Our target is an ionisation energy of 5.0 eV, with a tolerance of 0.1 eV. The candidates are 12 films that contain phosphorus. We compute their ionisation energies one by one with PBE in VASP. Earlier calculations give the mean nearest-neighbour distance of each candidate. The table below lists these values.

| candidate | crystal structure | film | mean nearest-neighbour distance (Å) |
|---|---|---|---|
| B2PN(11-20) | R3m | 5.8 Å | 1.577 |
| P2Te3(010) | Pnma | 5.8 Å | 2.538 |
| Ga6AsP5(100) | C2 | 5.9 Å | 2.372 |
| Ga2In2AsP3(11-20) | R3m | 6.1 Å | 2.438 |
| AlGa2SbP2(100) | I-4m2 | 8.1 Å | 2.415 |
| Al2Ga3P5(11-20) | R3m | 5.8 Å | 2.357 |
| Al2In3As2P3(11-20) | R3m | 8.3 Å | 2.477 |
| Al2GaAs2P(010) | – | 12 Å, P at the surface | 2.424 |
| Li5Zn7In2P7(110) | – | 14 Å, In at the surface | 2.493 |
| GaIn2AsP2(100) | Imm2 | 6.2 Å | 2.461 |
| Al3Sb2P(100) | I-4m2 | 4.2 Å | 2.486 |
| In3SbAsP(100) | Imm2 | 6.6 Å | 2.666 |

For films that contain phosphorus, earlier results link the mean nearest-neighbour distance to the ionisation energy. A larger mean nearest-neighbour distance mostly comes with a lower ionisation energy. The search follows this trend. The search begins with In3SbAsP(100), which gives 4.7 eV. That value is too low. A smaller mean nearest-neighbour distance should help, so we try Al3Sb2P(100) (2.486 Å). The result is 5.0 eV. The tolerance is met. We have found the crystal after two runs.